The task is to find the strain along [001] under uniaxial stress at which RbKNb2O6 (P4/mmm) has a transverse strain of −0.24 %. A result within 0.03 % counts. We use PBEsol in the unnamed code. Our choice is limited to -1.6, -0.8, +0.8 and +1.6 %. Any other setting is outside what we can compute.

We begin with a run at −1.6 %. It returns 0.28 %. We are too high at the moment. Recall that a crystal that is stretched in one direction usually shrinks across it. This points us to −0.8 %, which gives 0.14 %. From a straight line through the last two results, we expect the target near +1.37 %. The nearest setting on offer is +1.6 %. There we get −0.25 %. This is close enough to the target of −0.24 %. We stop here.